Finding the biaxial strain in the (0001) plane that gives Zn2CdHgS4 (P3m1) the wanted in-plane stress

So here's the problem: for Zn2CdHgS4 (P3m1), what biaxial strain in the (0001) plane gives an in-plane stress of -2.17 GPa, to within 0.20 GPa? We'll work it out with PBE calculations in GPAW 26.7.0. We can only run the calculation at a fixed set of settings, namely -2, -1, +1 and +2 %.

So first we try +1 %. That gives 0.98 GPa. The current value is too high. It is known that more stretching needs more tensile stress. Following that, the next setting is -1 %, with a result of -1.03 GPa.

A linear estimate from the last two points puts the target near -2.1 %. So we go to -2 %, the closest available setting, and get -2.11 GPa. Since this is within the tolerance of the target value, there is no need for another run.